To establish the thickness of a film with (110) faces that gives HgTe (zinc blende) an ionisation energy of 5.232 eV (tolerance 0.008 eV), a series of HSE06 calculations was performed with VASP. The structures were not relaxed in this step but had already been optimised with PBEsol. Runs are available at 4.6, 6.9, 9.2 and 11.5 Å and at no other settings.

We began at 6.9 Å, which yielded 5.289 eV.

With the value too high and only one run available, the direction was uncertain, so a second calculation was carried out at 11.5 Å. It gave 5.237 eV.

With this value inside the tolerance, the search was concluded.